# Adjusting biaxial strain in the (110) plane to set the density of La3In (Cu3Au type)

Objective: find the biaxial strain in the (110) plane at which the density of La3In (Cu3Au type) reaches 6.556 g/cm³ within 0.020 g/cm³. Each run is a PBE calculation in SIESTA. Runs are available only at the following settings: -2, -1, 0, +1 and +2 %.

Starting at 0 %, the result is 6.639 g/cm³.

Because stretching a crystal usually lowers its density, and the value obtained so far is too high, the search moves to +2 %. This run gives 6.475 g/cm³.

A straight line through the two most recent results crosses the target at approximately +1.0 %. Calculated at +1 %: 6.559 g/cm³.

The search is terminated: the tolerance is satisfied after three runs.

Each run described above appears below, ordered by time of execution.

```
strain (%),density (g/cm³)
0,6.639
2,6.475
1,6.559
```